**The minimum direct gap of crystals of space group Cc and the search for a specified value**

This search examines 9 crystals of space group Cc for a minimum direct gap of 1.30 eV, with a tolerance of 0.10 eV. Each candidate is calculated individually with LDA, using CP2K 2026.2. Prior to these calculations, all structures were relaxed with r2SCAN. The following table gives the known mean atomic mass for every candidate.

\begin{tabular}{lr}
\hline
candidate & mean atomic mass (u) \\
\hline
Ti2N2O & 28 \\
Al3GaSb4 & 80 \\
Si3GeC2 & 30 \\
Al3GaP4 & 34 \\
GaAl3N4 & 26 \\
AlB2N3 & 15 \\
AgHgAsS3 & 80 \\
GaAl3As4 & 56 \\
Ge2SiN4 & 33 \\
\hline
\end{tabular}

Since earlier results for crystals of space group Cc show a smaller minimum direct gap mostly where the mean atomic mass is higher, the candidates are chosen with this in view.

The first candidate is Si3GeC2, with a calculated minimum direct gap of 0.17 eV. Since the result is too low, the search moves to a lower mean atomic mass. The candidate AlB2N3, whose mean atomic mass is 15 u, gives 3.38 eV. The last two results, joined by a straight line, point to a mean atomic mass of about 25 u. Calculation for the nearest remaining candidate, GaAl3N4 with 26 u, returns 3.24 eV. This is too high, so a crystal with a higher mean atomic mass is taken next. The choice is Ti2N2O, with a mean atomic mass of 28 u, and it gives 1.32 eV. This result matches the target within the tolerance, so the crystal is the one being looked for. The search required four runs.